Which of 11 crystals that contain gallium has a band gap of 2.85 eV, within 0.05 eV? The band gap is calculated for one candidate at a time with PBEsol in VASP. Earlier calculations provide the mean nearest-neighbour distance of every candidate. The table shows them.

| candidate | structure | mean nearest-neighbour distance (Å) |
|---|---|---|
| Al2Ga5Bi3As4 | R3m | 2.5281 |
| Ga5InAs6 | Pmm2 | 2.4653 |
| Al2GaInN4 | P4/mmm | 2.0390 |
| GaInSbN | Pm | 2.1601 |
| Sc2Ga2InN5 | Immm | 2.1601 |
| Ga2B3N5 | Cm | 1.6370 |
| Y4Sc2GaInN8 | Cm | 2.2673 |
| Sc6GaInN8 | C2 | 2.2005 |
| Ga4InSb5 | I-4 | 2.6665 |
| Ga5AsP2N2 | I-4m2 | 2.1647 |
| Ga2InAs3 | Cm | 2.4784 |

The candidates are crystals that contain gallium. In earlier results for such crystals, a larger mean nearest-neighbour distance mostly went with a smaller band gap. This rule guides the search. The first calculation, for Sc6GaInN8, gives 0.78 eV. That is too low. The next candidate has a smaller mean nearest-neighbour distance. It is Ga2B3N5, at 1.6370 Å, and it gives 2.85 eV. Its value meets the target of 2.85 eV. This is the crystal that was looked for.